## Finding a match for a given Debye temperature in crystals that contain tungsten

This memo tracks a search over 10 crystals that contain tungsten. Target Debye temperature: 564.3 K, within 6.0 K. Runs use PET-OMat-S in UPET, one crystal at a time. The mean atomic mass of each candidate is already known:

```
candidate  structure  mean atomic mass (u)
Nb3WMo2C3       P3m1                    77
MgMnW2O8          P2                    48
WSiGe         P4/nmm                    95
TiW2CN2         Amm2                    76
VW2N3          P-6m2                    77
WMoN2         P4/mmm                    77
TiWC          Pna2_1                    81
WMoSi3Ge        Amm2                    73
ZrWSi2Ge2       Amm2                    79
Ru3W3P2           Pm                   115
```

Earlier results for crystals that contain tungsten show that a higher mean atomic mass mostly goes with a lower Debye temperature. This guides the choice. The first run is on Nb3WMo2C3. It gives 487.7 K. Too low. We choose WMoSi3Ge, with a lower mean atomic mass of 73 u. It gives 564.2 K. This is the crystal in question, and the search is done.